This section looks for the number of layers at which the band gap of HfS2 (CdI2 type) is 1.79 eV, within 0.01 eV. All runs use HSE06 in VASP. Relaxation of the structures had been done with PBE+D3(BJ) in advance. Calculations can be carried out only at the following settings: 1, 2, 3 and 5 layers.

The first run, at 1 layer, gives 2.03 eV. With the first run at the end of the available range and its result too high, all remaining candidates lie on one side. 3 layers is tried next and gives 1.91 eV. This moved toward the target without reaching it, so 5 layers is tried next and gives 1.79 eV. The search is complete, since this value is within the tolerance.